Identifying, among crystals of three elements, a crystal with the required effective electron mass

The question is which of 10 crystals of three elements has an effective electron mass of 0.224 mₑ, to within 0.010 mₑ. The effective electron mass is calculated for one candidate at a time with FLEUR MaX-R8.1 at the PBE level. Structural relaxation had been carried out in advance with PBEsol. Previous calculations provide the minimum direct gap for all of the candidates. These values are given below.

```json
[
  {"candidate": "Mg3Te2Se", "structure": "Imm2", "minimum direct gap (eV)": 2.22},
  {"candidate": "YAlO3", "structure": "cubic perovskite", "minimum direct gap (eV)": 3.48},
  {"candidate": "Mg3SbP", "structure": "P3m1", "minimum direct gap (eV)": 0.77},
  {"candidate": "Zn3TeS2", "structure": "P3m1", "minimum direct gap (eV)": 0.34},
  {"candidate": "RbAu3Se2", "structure": "P-3m1", "minimum direct gap (eV)": 1.63},
  {"candidate": "Mg5Sn2O7", "structure": "C2/m", "minimum direct gap (eV)": 1.38},
  {"candidate": "CuAgBr2", "structure": "P3m1", "minimum direct gap (eV)": 0.45},
  {"candidate": "CsMgCl3", "structure": "R-3m", "minimum direct gap (eV)": 5.29},
  {"candidate": "Li5BrCl4", "structure": "R-3m", "minimum direct gap (eV)": 5.28},
  {"candidate": "RbLuF4", "structure": "R-3m", "minimum direct gap (eV)": 6.46}
]
```

The choice is guided by earlier results for crystals of three elements, in which the effective electron mass is mostly larger where the minimum direct gap is larger.

The calculation for Li5BrCl4, the first candidate, yields 0.463 mₑ. This is too high, so a crystal with a smaller minimum direct gap is taken next: Mg5Sn2O7, whose minimum direct gap is 1.38 eV. It gives 0.398 mₑ. The value lies above the target, and Zn3TeS2, whose minimum direct gap of 0.34 eV is smaller, is tried next. The result is 0.131 mₑ. A straight line through the last two results puts the target at a minimum direct gap of about 0.70 eV. Of the remaining candidates, Mg3SbP comes nearest (0.77 eV), and it gives 0.248 mₑ. A linear estimate places the target at a minimum direct gap of about 0.68 eV, and the remaining candidate nearest to it is CuAgBr2, whose minimum direct gap is 0.45 eV. Its result is 0.140 mₑ. The search therefore closes here. For the wanted crystal, the evidence gathered thus far and the guiding rule indicate a minimum direct gap somewhere between 0.45 eV and 0.77 eV, and no remaining candidate has one in that interval. The nearest value obtained was 0.248 mₑ, for Mg3SbP.